### Adjustment of shear strain between [0001] and [11-20] to a target mean nearest-neighbour distance in BaTiSe3 (P3m1)

The target is a mean nearest-neighbour distance of 2.677 Å for BaTiSe3 (P3m1), with a tolerance of 0.001 Å. The shear strain between [0001] and [11-20] is varied between runs, each calculated with PBEsol in VASP 6.6.1. At settings other than 0, +1.5, +3 and +4.5 %, no runs could be done.

The search begins at 0 %, where the result is 2.694 Å.

The first run was made at one end of the available range of settings, and its value was too high. Only settings on one side therefore remain, and the next run, at +3 %, gives 2.682 Å.

A straight line fitted through the two latest points meets the target near +4.2 %. The closest setting available, +4.5 %, yields 2.677 Å.

This lies within the tolerance, and the search ends after three runs.